The longitudinal speed of sound of crystals of space group R3 and a search for a target value

This part looks for a crystal among 14 crystals of space group R3 whose longitudinal speed of sound is 3.68 km/s, with a tolerance of 0.10 km/s. Candidates are calculated one after the other with r2SCAN, using the unnamed code.

For each candidate, the mean nearest-neighbour distance has been calculated before, and the values are given in the table below.

| candidate | mean nearest-neighbour distance (Å) |
|---|---|
| Si13Ge | 2.3584 |
| MgZnSi2O6 | 1.8108 |
| Al2GaInO6 | 1.9044 |
| YAlGaInO6 | 1.9652 |
| LuSc2AlO6 | 1.9907 |
| GdGa3O6 | 1.9682 |
| Lu2AlGaO6 | 1.9631 |
| PdPt3Te5Se3 | 2.6520 |
| LaScFeBiO6 | 2.0837 |
| ScGa3O6 | 1.9404 |
| AlGa2InO6 | 1.9314 |
| ScAlGaInO6 | 1.9634 |
| La4Y2O9 | 2.3443 |
| Li2TaNbO6 | 1.9244 |

Among crystals of space group R3, the longitudinal speed of sound has mostly been found to decrease as the mean nearest-neighbour distance becomes larger in earlier results, so this helped decide which candidate to try next.

The first calculation is for Li2TaNbO6 and gives 6.18 km/s. The result lies above the target, so La4Y2O9 is tried next, as its mean nearest-neighbour distance is larger (2.3443 Å). It gives 5.31 km/s. Since the result is above the target, a crystal with a larger mean nearest-neighbour distance is chosen next. This is PdPt3Te5Se3, whose mean nearest-neighbour distance is 2.6520 Å, and it gives 3.74 km/s. This result is close enough to the target of 3.68 km/s, so the search ends with this crystal after three runs.